From 12 selenium vacancies, a crystal is to be identified whose defect formation energy is 2.772 eV, within 0.060 eV. The defect formation energy is obtained one candidate at a time from PBE+D3(BJ) calculations in VASP 6.6.1.

The values of maximum shift of a host atom from earlier calculations are collected in the following table.

```
candidate  crystal structure                                                                  defect  max. shift of a host atom (Å)
ZrSe3                 P2_1/m                              Se vacancy (site 2 of 3), cell of 31 atoms                          1.098
TaMoSe2S2                R3m                             Se vacancy (next to 3 Ta), cell of 23 atoms                          0.339
Sb2Se3                  Pnma                              Se vacancy (3-fold site), cell of 39 atoms                          0.638
Mo4Se3S5                P3m1                              Se vacancy (site 3 of 3), cell of 35 atoms                          0.032
WSeS                   P-3m1                                            Se vacancy, cell of 23 atoms                          0.083
Ga2SeS                P6_3mc  Se vacancy, −1.5% biaxial strain in the (0001) plane, cell of 31 atoms                          0.244
GeSn3Se8                C2/m                              Se vacancy (site 1 of 4), cell of 23 atoms                          0.565
NbMoSe4                P-3m1                              Se vacancy (site 1 of 4), cell of 35 atoms                          0.235
In4TeSe2S               P3m1                              Se vacancy (site 1 of 2), cell of 31 atoms                          0.267
BiSe                   P-3m1                              Se vacancy (site 1 of 3), cell of 35 atoms                          0.252
W2Se3S                Pmn2_1                              Se vacancy (site 3 of 3), cell of 23 atoms                          0.135
GaInSe2                P-6m2                             Se vacancy (next to 3 In), cell of 31 atoms                          0.284
```

The choice is guided by earlier results for selenium vacancies: where the maximum shift of a host atom is larger, the defect formation energy mostly takes a smaller value.

1. The search begins with the Se vacancy in W2Se3S. Its defect formation energy is calculated to be 3.010 eV.
2. To lower the result, the search moves to a larger maximum shift of a host atom: the Se vacancy in NbMoSe4, with 0.235 Å, gives 2.742 eV.

The search is thus complete: this crystal meets the requirement within the tolerance.